Matching a required minimum direct gap among crystals of four elements

Which of 13 crystals of four elements reaches a minimum direct gap of 0.589 eV, within 0.100 eV? Candidates are calculated one after another with LDA in VASP. Earlier calculations give the formation energy for each candidate:

| candidate | structure | formation energy (eV/atom) |
|---|---|---|
| KLaTi2O6 | P4/mmm | -3.50 |
| Sc2Al3GaN6 | P3m1 | -1.58 |
| Zn2AlInO5 | P6_3/mmc | -2.25 |
| Sc2Ga2InN5 | R-3m | -1.05 |
| ScAl2GaN4 | P3m1 | -1.50 |
| AlGa2Au3O6 | C2/m | -1.73 |
| Cd4HgSeS4 | I-4m2 | -0.56 |
| LaMgScO4 | I4mm | -3.37 |
| Al2InBAs4 | Pm | -0.15 |
| YScInN3 | Imm2 | -1.43 |
| K2CdSe2O6 | R-3m | -1.55 |
| LuZn3As2P | P-6m2 | -0.28 |
| Zn5CdHg2Se8 | Pm | -0.50 |

Earlier results for crystals of four elements show that those with a higher formation energy mostly have a smaller minimum direct gap. This guides the choice of the next candidate. The first candidate is LuZn3As2P, with a minimum direct gap of 0.705 eV. The result is above target. Next is Al2InBAs4, with a higher formation energy of -0.15 eV/atom, giving 0.515 eV. The target is met within the tolerance, and this crystal ends the search.